### Finding the biaxial strain in the (001) plane that gives Ti2SnPb3O9 (Pm) the wanted density

So here's the problem: for Ti2SnPb3O9 (Pm), what biaxial strain in the (001) plane gives a density of 8.33 g/cm³, to within 0.01 g/cm³? We'll work it out with PBEsol calculations in VASP 6.6.1. Runs exist for 0, +0.75, +1.5 and +2.25 %. Those are the only settings we can pick from.

Our first setting is +2.25 %, and it gives 8.17 g/cm³.

The value so far is too low. We know that stretching a crystal usually lowers its density, so the next setting should lie on the side that corrects this. That points to +0.75 %, which gives 8.33 g/cm³.

Since this is within the tolerance of the target value, there is no need for another run.